Finding a crystal with the wanted shear modulus among crystals that contain molybdenum

Out of 15 crystals that contain molybdenum, I wanted one whose shear modulus came to 94.29 GPa within 4.00 GPa. I ran PET-MAD-S 1.6 calculations in UPET 0.3.1, one candidate after another.

The formation energy of each candidate was already known from earlier calculations:

| candidate | structure | formation energy (eV/atom) |
|---|---|---|
| Nb2Mo2CN3 | P3m1 | -0.7000 |
| Ti2NbRu4Mo | Pmmm | -0.4274 |
| TaMo2N3 | P-3m1 | -0.7059 |
| HfMo2N3 | Cm | -0.8992 |
| Ti2MoN3 | P-3m1 | -1.4106 |
| HfNb2MoC4 | C2/m | -0.6241 |
| MoP | WC type | -0.6951 |
| Mo2AsP | P-6m2 | -0.4829 |
| W3Mo4 | C2/m | -0.0056 |
| Ta2Mo5 | I4/mmm | -0.1328 |
| TiMo3N4 | P2/m | -0.8356 |
| RhIrMo6 | Pm-3 | -0.0544 |
| WMoSiC | Pmm2 | 0.0104 |
| RuWMo2 | Heusler | 0.1907 |
| ZrMo2N3 | P-6m2 | -0.7975 |

In earlier results for crystals that contain molybdenum, the shear modulus was mostly lower when the formation energy was higher, which I used to pick the next candidate.

The first candidate was Mo2AsP, and its shear modulus came out as 133.44 GPa.

Since the value was too high, I went for RhIrMo6, with a higher formation energy of -0.0544 eV/atom. It came out at 79.81 GPa.

A straight line through the last two results put the target at a formation energy of about -0.1701 eV/atom. Of the crystals left, Ta2Mo5 came nearest (-0.1328 eV/atom), and it gave 95.49 GPa.

Since that was close enough to 94.29 GPa, this crystal was the one sought.